**The in-plane stress of NiAg5Sn2 (Pm) as the biaxial strain in the (001) plane is varied**

The aim was an in-plane stress of 0.8 GPa for NiAg5Sn2 (Pm), within 0.1 GPa, by varying the biaxial strain in the (001) plane. Calculations used PET-OMat-S in UPET 0.3.1. Only -1.5, -0.75, +0.75 and +1.5 % are available as settings for the runs.

The first run, at -1.5 %, gives -0.9 GPa.

It is known that more stretching needs more tensile stress. The result so far was too low, so the next setting was +0.75 %. This gave 0.4 GPa.

A straight line through the last two runs points to about +1.44 %. The run at +1.5 %, the nearest setting, gives 0.9 GPa.

With 0.9 GPa at +1.5 %, the target is met after three runs.